Our aim was to locate the strain along [010] under uniaxial stress at which Ge2SiN4 (Cc) has a volume per atom of 10.450 Å³, allowing a deviation of 0.007 Å³, and we did this through a series of PET-MAD-S 1.6+D3(BJ) calculations in UPET 0.3.1. Our runs are restricted to -3, -2, -1 and 0 %, which means any answer must come from among these points.

The first run, at 0 %, gave 10.552 Å³. Since stretching a crystal usually gives it more volume, and the value found so far was too high, the search shifted to -1 %, where the result was 10.502 Å³. Drawing a straight line through the two most recent results puts the target near -2.0 %. We therefore chose -2 %, which is as close as the settings allow, and found 10.454 Å³. The target of 10.450 Å³ is therefore met at -2 %, where the value is 10.454 Å³, and three runs were needed to get there.